At which strain along [001] under uniaxial stress does the volume per atom of Ta3VC4 (Pm-3m) reach 10.82 Å³, within 0.01 Å³? r2SCAN calculations in VASP 6.6.1 are used to find out. Runs are available only at -0.8, 0, +0.8 and +1.6 %.

We begin at 0 % and obtain 10.72 Å³. The last result is too low. Given that stretching a crystal usually gives it more volume, the search continues with +1.6 %. The result there is 10.82 Å³. This is within the tolerance, and the search ends.